Among 9 crystals that contain oxygen, a crystal with a longitudinal speed of sound of 3.34 km/s, within 0.20 km/s, was sought by calculating the longitudinal speed of sound of one candidate after another with r2SCAN+SOC in the unnamed code.

The following table lists the candidates with their previously known mean atomic masses.

| candidate | mean atomic mass (u) |
|---|---|
| SrBiBrO2 (Cmcm) | 82 |
| ReO3 (ReO3 type) | 59 |
| SrBiIO2 (Cmcm) | 91 |
| TcO3 (ReO3 type) | 36 |
| MoO3 (ReO3 type) | 36 |
| WO3 (ReO3 type) | 58 |
| SrTaNO2 (C2/m) | 63 |
| SrTaNO2 (Pmc2_1) | 63 |
| TiSiO4 (C2) | 23 |

The choice was guided by earlier results for crystals that contain oxygen, in which a higher mean atomic mass usually accompanied a lower longitudinal speed of sound.

The initial candidate, SrTaNO2 (C2/m), has a calculated longitudinal speed of sound of 6.55 km/s. The value being too high, the search turns to SrBiIO2, which has a higher mean atomic mass (91 u). Its calculated value is 3.32 km/s. Its result meets the target of 3.34 km/s within the tolerance, which identifies it as the crystal sought.